Which of the crystals of space group P6_3mc has the transverse speed of sound we want

The task is to find, among 9 crystals of space group P6_3mc, a crystal with a transverse speed of sound of 2.82 km/s, to within 0.09 km/s, calculating one candidate at a time with PBEsol in VASP.

We already know the mean atomic mass of all the candidates:

| candidate | mean atomic mass (u) |
|---|---|
| LiMgSb | 51 |
| Si2SnC3 | 35 |
| NaSnSb | 88 |
| SnC | 65 |
| KSnAs | 78 |
| AlInCO | 42 |
| KSnP | 63 |
| Si2PbC3 | 50 |
| TaGaC2 | 69 |

So, going by earlier results for crystals of space group P6_3mc, a higher mean atomic mass mostly means a lower transverse speed of sound, and that is how the candidate is chosen. We start with SnC, and its transverse speed of sound comes out as 3.61 km/s. The result is too high, so a crystal with a higher mean atomic mass comes next: KSnAs, with a mean atomic mass of 78 u. It gives 2.02 km/s. Following a straight line through the last two results lands at a mean atomic mass near 71 u. TaGaC2, at 69 u, is the nearest remaining match, and it gives 2.71 km/s. Let me sum up where we are. The rule behind the search, together with the results in hand, narrows the mean atomic mass of the crystal we need to the range from 65 u to 69 u. None of the remaining untried candidates sits inside it, so the search stops here. The closest value we saw was 2.71 km/s, and it belongs to TaGaC2.